# The pressure of TiSi (zinc blende) as a function of volume per atom

Goal: a pressure of 1.6 GPa for TiSi (zinc blende), within 0.2 GPa, by choice of volume per atom. The runs are done with PBEsol in VASP 6.6.1. The choice of settings is limited to 22.018, 22.793, 23.308 and 23.386 Å³.

A first run at 23.308 Å³ returns 0.2 GPa.

The value so far is too low. Since a smaller volume means a higher pressure, the next run uses 22.793 Å³. It gives 1.7 GPa.

This meets the target of 1.6 GPa within the tolerance, and the search stops.

Between the runs, the value of 1.6 GPa itself is reached at roughly 22.8273 Å³.